## The Young's modulus of MgSe (rock salt) as a function of share of Se replaced by Te

The question is which share of Se replaced by Te gives MgSe (rock salt) a Young's modulus of 113.2 GPa, within 1.0 GPa. Runs at several settings with HSE12 in the unnamed plane-wave code answer it. For reference, the available settings are 0, 16.7, 66.7, 83.3 and 100 %, and no others.

A first run is made at 66.7 %. The result is 90.0 GPa. The value is below the target, and a single run cannot tell the direction, so we try 16.7 % next. The result is 104.9 GPa.

The target is still ahead in the same direction. A run at 0 % gives 112.7 GPa. This falls within the tolerance, so the search is complete.